## Finding a crystal with a given transverse speed of sound among crystals of space group Pmmm

Of 9 crystals of space group Pmmm, one was sought with a transverse speed of sound of 2.45 km/s, within 0.07 km/s. The transverse speed of sound was calculated candidate by candidate, using SevenNet-0 in SevenNet 0.13.0.

Known from previous calculations, the mean nearest-neighbour distance of the candidates was as follows.

| candidate | mean nearest-neighbour distance (Å) |
|---|---|
| BaSrHfTiO6 | 2.183 |
| NiCuPdSb | 2.667 |
| Hf2TiNbO8 | 2.048 |
| FeCoPt2 | 2.648 |
| Pb4SeS3 | 3.013 |
| FeCoNiPt | 2.557 |
| FeCoNi2 | 2.453 |
| HfTa3O8 | 2.038 |
| InNiCuAg | 2.720 |

Among crystals of space group Pmmm, a larger mean nearest-neighbour distance had mostly gone with a lower transverse speed of sound in earlier results. The search was steered by this. First candidate: BaSrHfTiO6. Its transverse speed of sound came out as 3.78 km/s. Too high, so a crystal with a larger mean nearest-neighbour distance was taken next: InNiCuAg (mean nearest-neighbour distance 2.720 Å). It gave 1.69 km/s. Linear estimate from the last two results: target at a mean nearest-neighbour distance of about 2.525 Å. Closest remaining candidate was FeCoNiPt (2.557 Å). Result: 1.86 km/s. Too low, so a crystal with a smaller mean nearest-neighbour distance was taken next: FeCoNi2 (mean nearest-neighbour distance 2.453 Å). It gave 2.41 km/s. That matched the target of 2.45 km/s within the tolerance, and the search among crystals stopped here.